Searching crystals of two elements for a target band gap

Among 10 crystals of two elements, we are looking for a band gap of 1.676 eV, within 0.100 eV, calculating one candidate after another with PBE+D3 in PySCF 2.15.1. The crystal structures were relaxed beforehand with PBEsol.

Here is the mean atomic mass of each candidate, which we already know:

```json
[
  {"candidate": "LiI", "structure": "rock salt", "mean atomic mass (u)": 67},
  {"candidate": "KC", "structure": "Immm", "mean atomic mass (u)": 26},
  {"candidate": "GaP", "structure": "zinc blende", "mean atomic mass (u)": 50},
  {"candidate": "AlN", "structure": "wurtzite", "mean atomic mass (u)": 20},
  {"candidate": "BaH2", "structure": "P6_3/mmc", "mean atomic mass (u)": 46},
  {"candidate": "Sn3N4", "structure": "P6_3", "mean atomic mass (u)": 59},
  {"candidate": "BaTe", "structure": "rock salt", "mean atomic mass (u)": 132},
  {"candidate": "BaH2", "structure": "Pnma", "mean atomic mass (u)": 46},
  {"candidate": "InP", "structure": "wurtzite", "mean atomic mass (u)": 73},
  {"candidate": "SiO2", "structure": "P4_12_12", "mean atomic mass (u)": 20}
]
```

For crystals of two elements, past results suggest that a smaller band gap usually comes with a higher mean atomic mass. We pick candidates with that in mind.

Starting with KC, we get a band gap of 3.126 eV. That is too high, so we moved to a crystal with a higher mean atomic mass: GaP, at 50 u. It gives 1.615 eV. That matches the target of 1.676 eV, so this crystal is our answer and the search is done.